## In-plane stress of Ta (bcc) as a function of biaxial strain in the (001) plane

Using the chgnet package with CHGNet 0.3.0, we search for the biaxial strain in the (001) plane that brings the in-plane stress of Ta (bcc) to 1.32 GPa within 0.20 GPa. Calculations are available only at -2, -1, +1 and +2 %.

The first run, at −2 %, gives −2.34 GPa.
The current value is too low, and more stretching needs more tensile stress. The search therefore moves to −1 %, with −1.14 GPa.
Linear estimation puts the target at about +1.1 %. The nearest setting available is +1 %, giving 1.18 GPa.
With this result within tolerance, the search for 1.32 GPa ends.